A target band gap among crystals of space group P2/m

We screen 13 crystals of space group P2/m for a band gap of 1.457 eV, with a tolerance of 0.100 eV. Each calculation uses HSE06 in VASP and treats a single candidate. The crystal structures were relaxed beforehand with PBEsol. The following table gives the known mean atomic mass for all candidates.

| candidate | mean atomic mass (u) |
|---|---|
| La4H3N3 | 60 |
| ScAlGaInN4 | 39 |
| FeSeS | 56 |
| Hf2SiGeO8 | 49 |
| CaYScTe2Se2 | 84 |
| Y6ScInN8 | 50 |
| ScAlGa2N4 | 33 |
| Hf2GeSnO8 | 56 |
| ScAlIn2N4 | 45 |
| CaSc2Te2Se2 | 78 |
| LuScF6 | 42 |
| LiGaSeS | 47 |
| ScInN2 | 47 |

Among crystals of space group P2/m, those with a higher mean atomic mass mostly have a smaller band gap, according to earlier results. The search uses this trend.

1. We start with ScInN2, which gives 2.361 eV.
2. This exceeds the target. The next candidate has a higher mean atomic mass. We choose FeSeS, with 56 u, which yields 1.367 eV.

It matches 1.457 eV within the tolerance. The search ends after two runs.